This problem asks for the pressure that brings the volume per atom of YSc2N3 (Immm) to 12.33 Å³, within 0.03 Å³. Each run is a PBE calculation in Quantum ESPRESSO. Runs are possible at 0, 2, 4, 6 and 8 GPa, and at no intermediate or other setting.

Starting at 0 GPa, the calculation gives 12.60 Å³.

The result so far is too high, and since pressure lowers the volume per atom, the setting 4 GPa is the appropriate next step. It gives 12.34 Å³.

This result is acceptable within the tolerance, which ends the search.